# Dependence of the phonon-limited electron mobility at 300 K normal to the strained plane of GaN (wurtzite) on biaxial strain in the (0001) plane

The question is at which biaxial strain in the (0001) plane the phonon-limited electron mobility at 300 K normal to the strained plane of GaN (wurtzite) comes to 1543 cm²/(V s) to within 5 cm²/(V s). It is answered by calculations with PBEsol in Quantum ESPRESSO. For the mobility, the bands were fitted to HSE06 in VASP, and the electron–phonon couplings come from a GGA in Quantum ESPRESSO. No setting other than -3, -2, -1 and 0 % can be used in the runs.

First setting: -3 %. Result: 1591 cm²/(V s). The first run used an end setting of the range and its result was too high, so only settings on one side remain. The next is -1 %, which gives 1541 cm²/(V s). With 1541 cm²/(V s), the run at -1 % satisfies the target, so the search stops here after two runs.